**Locating a desired maximum gap near the Fermi level among point defects in crystals that contain antimony**

We sought, among 11 point defects in crystals that contain antimony, one with a maximum gap near the Fermi level of 1.661 eV, within 0.050 eV. The maximum gap near the Fermi level was calculated for one candidate at a time, using r2SCAN in the unnamed code.

The distance to the site's neighbours of each candidate, known from earlier calculations, is listed in the following table.

```
candidate    crystal structure                             defect  mean distance to neighbours (Å)
MgSb2O6               P4_2/mnm         Cl-doped, cell of 36 atoms                           2.3782
ScSbTe2Se                    –  Pb-doped, sheet, cell of 35 atoms                           3.0195
CaSb2O6                  P-31m         As-doped, cell of 72 atoms                           1.8577
Ga4GeSb2Se               I-42m         Bi-doped, cell of 40 atoms                           2.6852
Mg2InSbN4               Pmn2_1         As-doped, cell of 32 atoms                           1.8220
BaSrCa2Sb2O               I4mm          N-doped, cell of 35 atoms                           2.4421
Ag3SbS3                    R3c         Sn-doped, cell of 42 atoms                           2.5454
GaAlSb2                  I-42d         Sn-doped, cell of 32 atoms                           2.6456
Al4SbAs2P                P-42m          N-doped, cell of 64 atoms                           2.0242
Ga7SbAs3P3                Imm2         Sn-doped, cell of 28 atoms                           2.5839
Zr3Ni3Sb4                I-43d         Pt-doped, cell of 40 atoms                           2.7510
```

Among point defects in crystals that contain antimony, a larger distance to the site's neighbours has mostly gone with a smaller maximum gap near the Fermi level in earlier results. The search was guided by this relation.

We began with Sn-doped Ag3SbS3, whose maximum gap near the Fermi level comes out as 1.040 eV.

Being too low, the value calls for a smaller distance to the site's neighbours. For Cl-doped MgSb2O6, with 2.3782 Å, the result is 1.585 eV.

Next, N-doped Al4SbAs2P was chosen for its smaller distance to the site's neighbours of 2.0242 Å, since the previous value was too low. It yields 0.781 eV.

For N-doped Al4SbAs2P, the value departs from the target despite the rule of thumb, showing that the distance to the site's neighbours is not all that matters. We proceeded with the search. With the value below the target, we turned to As-doped Mg2InSbN4, whose distance to the site's neighbours is smaller at 1.8220 Å, giving 1.694 eV.

Accordingly, this is the crystal being sought, found after four runs.